At which strain along [110] under uniaxial stress does the uniaxial stress of CsPbBr3 (cubic perovskite) reach 0.325 GPa, within 0.040 GPa? PBE calculations in VASP answer this. Only -2.4, -1.2, +1.2 and +2.4 % are available as settings for the runs.

The first run, at -2.4 %, gives -0.352 GPa. We know that more stretching needs more tensile stress. With the current value too low, this points to -1.2 %, which yields -0.174 GPa. The linear estimate from the last two runs points to about +2.2 %. We run at +2.4 %, the closest available setting, and obtain 0.351 GPa. With this run the target 0.325 GPa is met within the tolerance. The search is complete after three runs.